The task is to tune the strain along [010] under uniaxial stress for Ga3InAs3P (Pm) until its minimum direct gap is 0.33 eV, give or take 0.01 eV. Each run is a revTPSS calculation in VASP. The crystal structures were relaxed beforehand with PBEsol. Only -2.25, -1.5, -0.75 and 0 % can be used as settings.

At −1.5 %, the first run gives 0.31 eV. The result lies below the target. To see which way to move, we run at −2.25 %. The value there is 0.27 eV. The value moved away from the target. So we go the other way, to 0 %. This gives 0.36 eV. The linear estimate from the last two runs is about −0.75 %. We take −0.75 %, the closest available setting. The result is 0.33 eV. The tolerance is met, and no further run is needed.